Target: minimum direct gap of TaNbO5 (P2_1/m) equal to 4.74 eV (tolerance 0.01 eV). Varied: strain along [010] under uniaxial stress. Method: PBE0@PBE, GPAW 26.7.0. Input structures: relaxed with PBE. No runs are provided outside the set -2.4, -1.2, 0, +1.2 and +2.4 %.

The first run, at 0 %, gives 4.66 eV. This is too low. A single run does not show which direction raises the value, so a second run is made at -1.2 %. It gives 4.72 eV. The last step moved in the right direction but not far enough. The next run, at -2.4 %, gives 4.74 eV. That lies within the tolerance, so no further runs are made.